## Finding a target longitudinal speed of sound among crystals of space group I4/m

Among 15 crystals of space group I4/m, which one comes to a longitudinal speed of sound of 9.0 km/s, within 0.1 km/s? To find out, PBEsol calculations are run in the unnamed code, one crystal at a time.

The table below collects the volume per atom for every candidate, as found in earlier calculations.

```
candidate,volume per atom (Å³)
NbAg4,16.738
CrPd4,14.292
TaAg4,16.651
Ba2AgSbO6,14.395
Sc5As4Se,19.763
Sc5GeTe4,23.666
Ta4NbC4,11.960
Nb5Se4,18.376
ThAl4C4,12.376
Au4W,16.602
Ru4W,13.846
Mg4VO5,9.449
CrNi4,10.414
BaPt4Si4,18.205
Cu4W,12.261
```

In previous results for crystals of space group I4/m, the longitudinal speed of sound is mostly lower when the volume per atom is larger. That trend guides which candidate to try.

For Ba2AgSbO6, the first candidate, the result is 4.8 km/s. Below the target. Next is Mg4VO5, with a volume per atom of 9.449 Å³, which is smaller. The calculation gives 9.0 km/s. This crystal is the one that was looked for, so the search stops here.